For MgZnO2 (Pm), the formation energy depends on the share of Zn replaced by Cd. Runs with r2SCAN in VASP are used to find where it equals -2.282 eV/atom, within 0.010 eV/atom. The settings open to calculation are 0, 33.3, 66.7 and 100 %.

We begin at 66.7 %. The result is -2.089 eV/atom. The value exceeds the target. To learn the direction, we try 0 %, which gives -2.278 eV/atom. The result falls within the tolerance around the target. The search is complete after two runs.